Strain along [1-100] under uniaxial stress needed for a given uniaxial stress in Ga4TeSeS2 (P3m1)

The question here is at which strain along [1-100] under uniaxial stress the uniaxial stress of Ga4TeSeS2 (P3m1) reaches -1.72 GPa, within 0.20 GPa. It is answered with PBE+D3(BJ) calculations in GPAW 26.7.0. For this question the available runs cover -2, -1, +1 and +2 % only.

At +2 %, the starting point, the calculation yields 1.61 GPa. The value so far is too high, and since more stretching needs more tensile stress, the next setting to try is +1 %, which gives 0.83 GPa. A straight line through the last two runs reaches the target at about -2.3 %. The nearest available setting is -2 %, which gives -1.70 GPa. The result lies within the allowed deviation from the target, so the search ends after three runs.